Runs with PET-OMat-S+D3(BJ) in UPET 0.3.1 were used to locate the strain along [0001] under uniaxial stress at which the volume per atom of Si7GeC8 (R3m) equals 10.294 Å³ to within 0.010 Å³. We can run the calculations at -3, -2, -1 and 0 % and at no other setting.

A first calculation at 0 % returns 10.460 Å³. So far the value is too high. The next setting follows from the fact that stretching a crystal usually gives it more volume, which points to -1 %. Its result is 10.374 Å³. A straight line through the last two runs reaches the target at about -1.9 %. The nearest available setting is -2 %, which gives 10.293 Å³. The value is acceptably close to 10.294 Å³, so no further runs are needed.

The runs from the description above, listed in the order they were done:

```
strain (%)  volume per atom (Å³)
0                         10.460
-1                        10.374
-2                        10.293
```